Which of 12 single layers has an electron affinity of 2.58 eV, within 0.10 eV? Candidates are calculated one at a time with MS2 in GPAW. The geometries were taken from earlier relaxations with PBEsol. The following table gives the band gap of every candidate. These values come from earlier calculations.

```
candidate  band gap (eV)
SnO                  3.2
MgO                  3.2
ZrTiSe4              0.0
CoBr2                1.2
ZrHf3Se7S            0.6
CrSnTe3              0.3
ZrPtSe4              0.3
SnBr2                2.4
GeSnSe4              0.5
Zr3SeS5              1.3
TiIN                 0.2
TiS2                 1.0
```

For single layers, earlier results indicate that the electron affinity is mostly smaller when the band gap is larger. This rule guided the next choice. The search begins with CoBr2, which gives 4.88 eV. The value exceeds the target. Next is SnO, whose band gap is larger, at 3.2 eV. The result is 2.56 eV. With this result the search is complete: this crystal is the one required.